Finding a crystal with a chosen density of states near the Fermi level among films that contain tantalum

Using PBEsol in GPAW, we calculate the density of states near the Fermi level of 12 films that contain tantalum, one at a time, until we find one at 0.30 states/eV per atom within 0.03 states/eV per atom.

Earlier calculations give us a starting point: the mean nearest-neighbour distance of each candidate, shown in the table below.

```
candidate        crystal structure                     film  mean nearest-neighbour distance (Å)
TiTaSi4(110)                  F222                    4.1 Å                                2.507
Ta2NbP3(10-10)               P-62m                   19.7 Å                                2.501
HfTaNbC3(010)                 Imm2                    9.0 Å                                2.162
ZrTaNbP3(10-10)                  –  10 Å, Zr at the surface                                2.527
TaWMo(110)                    I4mm                    4.5 Å                                2.569
TiTaSi(001)                      –   7 Å, Ta at the surface                                2.578
TaWSi3Ge(010)                 Amm2                    4.6 Å                                2.558
Ta2Mo5(001)                      –  11 Å, Ta at the surface                                2.692
Ta2NbC3(100)                  C2/m                    6.7 Å                                2.144
Ta3Si2Ge4(001)                C222                   20.0 Å                                2.611
Ta3W2B5(001)                     –    8 Å, W at the surface                                2.054
TaMo(100)                     Cmmm                   11.2 Å                                2.680
```

We can use what earlier results tell us about films that contain tantalum. In these, the ones with a larger mean nearest-neighbour distance mostly also have a higher density of states near the Fermi level, and this steers the search.

First up is TiTaSi4(110). Its density of states near the Fermi level is 0.69 states/eV per atom. That is too high, so next we take a crystal with a smaller mean nearest-neighbour distance: Ta2NbC3(100), whose mean nearest-neighbour distance is 2.144 Å. It gives 0.32 states/eV per atom. This is the crystal that meets the target, found after two runs.